To identify the pressure giving a volume per atom of 21.02 Å³ (tolerance 0.02 Å³) for YS (rock salt), we performed PBE calculations in CP2K at several settings. Runs are available at 0, 0.5, 1 and 1.5 GPa and at no other settings.

The initial setting of 0 GPa results in 21.12 Å³. The current value is too high. As pressure lowers the volume per atom, the appropriate next setting is 1 GPa, and this yields 20.90 Å³. From the last two runs, a linear estimate puts the target at approximately 0.45 GPa. At 0.5 GPa, the closest available setting, the value is 21.01 Å³. This meets the target within the tolerance, and the search is therefore complete.